Consider 13 crystals of space group I4mm. Using LDA in SIESTA 5.4.2, we calculate the formation energy candidate by candidate until one reaches −0.7394 eV/atom within 0.0900 eV/atom.

The table below gives the mean atomic mass of each candidate, which is known in advance.

\begin{tabular}{lr}
\hline
candidate & mean atomic mass (u) \\
\hline
RbSrLi2Se4 & 62.86 \\
TaVS5 & 56.03 \\
RbLi2PbSe4 & 77.80 \\
K4Mg4Sb3As & 57.82 \\
WSiGe & 94.85 \\
WGeO5 & 48.07 \\
CrW3O12 & 49.72 \\
In2AuBi2 & 168.91 \\
ZrTiPb2O6 & 64.95 \\
K4Mg4SbAs3 & 50.01 \\
In2AgBi2 & 151.09 \\
BaCu2AsP & 74.06 \\
TiSnPb2O6 & 67.70 \\
\hline
\end{tabular}

To guide the choice, we use what earlier results for crystals of space group I4mm show, namely that a higher mean atomic mass usually comes with a higher formation energy. For TaVS5, our first candidate, the result is −0.5462 eV/atom. We are above the target and therefore move to a lower mean atomic mass. For WGeO5, at 48.07 u, we find −1.9307 eV/atom. Since the result is too low, we choose K4Mg4SbAs3, whose mean atomic mass of 50.01 u is higher. The calculation gives −0.7395 eV/atom. This is the crystal we were looking for, and it took three runs to find it.